The question is at which share of P replaced by As the density of NbP (I4_1md) reaches 6.9 g/cm³, within 0.1 g/cm³. I answered it with PBE calculations in the unnamed code. For this one, runs can be done at 0, 25, 50, 75 and 100 % and nowhere in between.

A first calculation at 75 % comes out at 7.5 g/cm³. Too high, but a single run doesn't show the trend. A second run at 50 % gives 7.2 g/cm³. Fitting a straight line to the last two runs suggests 25 %. The closest setting on offer is 25 %, and the result is 6.8 g/cm³. The result is within the tolerance around the target, which ends the search after three runs.